Search over the biaxial strain in the (001) plane for Ta2VMoC4 (C2/m), target mean nearest-neighbour distance 2.1512 Å, tolerance 0.0002 Å. Method PBEsol, program GPAW. Available settings for the runs: -1, 0, +1 and +2 %. No other values can be run.

Run 1, at 0 %, gives 2.1483 Å. With the value too low, +1 % is taken next, since stretching a crystal usually moves its atoms apart. Obtained: 2.1512 Å. The target was 2.1512 Å, and this result is within tolerance. Done.